Search among crystals that contain gallium for a given band gap

Candidates are drawn from 16 crystals that contain gallium, and for each in turn the band gap is calculated with PBE0 in VASP. The aim is a value of 2.818 eV, within 0.100 eV. Before these calculations, the structures were relaxed with PBE. The mean atomic mass of each candidate is already known and is listed below.

| candidate | structure | mean atomic mass (u) |
|---|---|---|
| Al2Ga3N5 | I-4m2 | 33.3 |
| ScAlGaN3 | P3m1 | 30.6 |
| Ga2SbAs | P-4m2 | 84.0 |
| Ga2SbP | P-4m2 | 73.0 |
| GaP | wurtzite | 50.3 |
| Al2GaP2N | P3m1 | 33.3 |
| GaAlSb2 | P3m1 | 85.1 |
| BaGa2As2 | P2_1/c | 85.3 |
| GaInAsP | Pmm2 | 72.6 |
| Nb3Al2GaN8 | Pm | 36.7 |
| ScGaIn2O6 | R3 | 44.0 |
| Ga3InAs4 | P-43m | 78.0 |
| GaInSb2 | P3m1 | 107.0 |
| AlGaSbP | Pm | 62.4 |
| Al3Ga3Sb2As4 | Cm | 69.4 |
| GaIn2As3 | P3m1 | 87.4 |

The choice is guided by earlier results for crystals that contain gallium, in which a higher mean atomic mass is mostly accompanied by a smaller band gap.

GaInAsP is taken first. Its band gap is 1.539 eV. The result falls short of the target. The next candidate is therefore ScGaIn2O6, whose mean atomic mass is lower at 44.0 u, and it yields 4.506 eV. The straight line through the two most recent results meets the target at a mean atomic mass of about 60.3 u. Nearest of the rest is AlGaSbP, at 62.4 u, with a result of 1.556 eV. A linear estimate from the last two results places the target near a mean atomic mass of 54.5 u. The closest remaining candidate is GaP, at 50.3 u, which yields 2.780 eV. With the target of 2.818 eV met within the tolerance, the search ends here, after four runs, with this crystal.